Which of 12 crystals of space group I-4m2 that contain tellurium has a Debye temperature of 172 K, within 5 K? The Debye temperature is calculated with PET-OMAD-S in UPET, one candidate at a time.

Previous calculations provide the volume per atom for each candidate, shown in the table.

| candidate | volume per atom (Å³) |
|---|---|
| KLiZnTe2 | 27.54 |
| Zn8Te4Se3S | 24.69 |
| KLiHgTe2 | 29.86 |
| Mg5TeSe4 | 27.48 |
| ZnHg2Te3 | 32.29 |
| CdHg2Te3 | 34.52 |
| Zn3Te2S | 24.86 |
| MgCd2Te3 | 33.94 |
| Mg2ZnTe3 | 31.48 |
| KLiCdTe2 | 30.08 |
| Be2HgTe2Se | 23.86 |
| Hg3Te2S | 31.34 |

Guide for the choice: in earlier results for crystals of space group I-4m2 that contain tellurium, the Debye temperature was mostly lower where the volume per atom was larger.

The first candidate is Hg3Te2S, with a Debye temperature of 133 K. Below the target. Next is KLiZnTe2, whose volume per atom is smaller at 27.54 Å³, with a result of 172 K. That is the crystal sought. Search complete after two runs.